For WMoS4 (P-6m2), the biaxial strain in the (0001) plane is sought at which the strain normal to the plane comes to 0.6 % (within 0.1 %). Calculations with PET-MAD-S 1.6+D3(BJ) in UPET were used for this. Calculations can be carried out at -2, -1, +1 and +2 % only.

At -1 %, a value of 0.3 % is obtained.

The value so far is too low. Since a crystal that is stretched in a plane usually gets thinner across it, the next run uses -2 %, which gives 0.6 %.

This falls within the tolerance, so the search is complete after two runs.